Search over strain along [010] under uniaxial stress for a prescribed volume per atom of SiGe5N8 (Pm)

The aim here is to find the strain along [010] under uniaxial stress for which SiGe5N8 (Pm) has a volume per atom of 12.255 Å³, to within 0.006 Å³. Calculations were carried out with MACE at the MACE-MPA-0 level. Runs are available at -1, -0.5, 0, +0.5 and +1 % and at no other settings.

We began at -1 %, which yields 12.243 Å³.

The current value is too low. As stretching a crystal usually gives it more volume, the appropriate next setting is -0.5 %, and this yields 12.273 Å³.

Between the neighbouring settings -1 % and -0.5 % the result passes through the target of 12.255 Å³, but neither setting itself comes within the tolerance. The best available result is therefore that for -1 %, 12.243 Å³. On a linear interpolation, the target corresponds to about -0.80 %.